**Selection among crystals that contain silicon by minimum direct gap**

A crystal is sought among 14 crystals that contain silicon whose minimum direct gap lies within 0.040 eV of 0.997 eV. The candidates are calculated in turn with HSE06, run in PySCF 2.15.1. The structures were not relaxed with the method used here but were obtained earlier with PBE. The mean atomic mass of each candidate is known beforehand. The values are:

| candidate | structure | mean atomic mass (u) |
|---|---|---|
| SiGe3 | P6_3mc | 61.5 |
| Si7Sn | P-4m2 | 39.4 |
| SiGe3 | Cmcm | 61.5 |
| Si3Ge5 | P-43m | 55.9 |
| SiC | wurtzite | 20.0 |
| SiGe | Pm | 50.4 |
| Si2Sn | P3m1 | 58.3 |
| SiSn | Imm2 | 73.4 |
| Si5Sn | P3m1 | 43.2 |
| SiGe7 | P-43m | 67.1 |
| SiGe3 | P-3m1 | 61.5 |
| SiGe | P-3m1 | 50.4 |
| SiGeSn2 | C2/m | 84.5 |
| SiGe3 | P-6m2 | 61.5 |

For crystals that contain silicon, earlier results suggest that a higher mean atomic mass usually comes with a smaller minimum direct gap, so the choice follows that trend.

1. For SiC, chosen first, the result is 5.121 eV.
2. Since the value exceeds the target, we turn to a crystal with a higher mean atomic mass, SiSn (73.4 u). Its result is 0.221 eV.
3. A linear estimate places the target near a mean atomic mass of 64.9 u. The next candidate is SiGe7 (67.1 u), the closest of those remaining, with a result of 0.690 eV.
4. A candidate with a lower mean atomic mass should bring the value up. The next one is SiGe3 (P6_3mc), whose mean atomic mass is 61.5 u, and it gives 0.659 eV.
5. The result for SiGe3 (P6_3mc) does not follow the rule of thumb, since it is further from the target. The mean atomic mass is only part of the picture, and the search goes on. A candidate with a lower mean atomic mass should bring the value up. The next one is Si2Sn, whose mean atomic mass is 58.3 u, and it gives 0.552 eV.
6. The result for Si2Sn departs from the expected trend and takes the value away from the target, so the mean atomic mass cannot be all that matters. The search continues. Since the value falls short of the target, we turn to a crystal with a lower mean atomic mass, SiGe (Pm) (50.4 u). Its result is 0.996 eV.

Its result lies within the tolerance, so this is the crystal that was looked for.